**Biaxial strain in the (001) plane and the band gap of GaAs (zinc blende)**

Calculations with G0W0@PBE in ABINIT were used to find at which biaxial strain in the (001) plane the band gap of GaAs (zinc blende) came to 0.65 eV, within 0.01 eV. All crystal structures came from an earlier relaxation with PBE. The calculations could be set up only at the following settings: -2.4, -1.6, -0.8 and 0 %.

The starting point was 0 %, where the value came out as 0.61 eV.
Because the first run had already used an extreme setting and its value was too low, the search could only move in one direction. The next run used -1.6 %, which gave 0.70 eV.
A straight line through the last two runs reached the target at about -0.71 %. The nearest available setting was -0.8 %, which gave 0.65 eV.
Since this lay within the tolerance, the search was complete.